### Tuning the net spin moment per atom of Ta (bcc) by share of Ta replaced by Fe

At what share of Ta replaced by Fe is the net spin moment per atom of Ta (bcc) equal to 0.06 μB, within 0.10 μB? PBE calculations in VASP give the answer. The available settings are 25, 50, 75 and 100 %, and no others can be run.

A run at 50 % yields 0.45 μB. The value is above the target. With one run the direction is unknown, so a second run follows at 75 %. It gives 1.26 μB. Wrong direction. The next run is on the other side, at 25 %, with 0.08 μB. This meets the target of 0.06 μB within the tolerance, and the search ends after three runs.